The strain along [010] under uniaxial stress at which La2LuYO6 (Pm) reaches a set minimum direct gap

The minimum direct gap of La2LuYO6 (Pm) depends on the strain along [010] under uniaxial stress. The aim is a value of 4.067 eV, within 0.010 eV. The runs use PBE in VASP 6.6.1. Calculations are available only at -3.6, -2.4, -1.2 and 0 %.

The search starts at 0 %. The result is 4.309 eV. A value that is too high came from the first run. That run used a setting at the end of the range. The remaining candidates all lie on one side. -1.2 % comes next. The result is 4.234 eV.

The last two runs define a straight line. It meets the target at about -3.9 %. The next run is at -3.6 %, the nearest available setting, and gives 4.067 eV. The tolerance is met. The search took three runs in total.